The task is to find the pressure at which LiMgAs (half-Heusler) has a volume per atom of 18.808 Å³, within 0.200 Å³. I use LDA+SOC calculations in VASP for it. Keep in mind that the setup allows 0, 5, 10 and 20 GPa and nothing else.

The first run, at 10 GPa, gives 16.308 Å³. The value so far is too low. Since pressure lowers the volume per atom, I move to 5 GPa, which gives 17.355 Å³. A straight line through the last two runs reaches the target at about -1.9 GPa. The nearest setting available is 0 GPa, and it gives 18.824 Å³. That result is close enough to 18.808 Å³, and the search ends after three runs.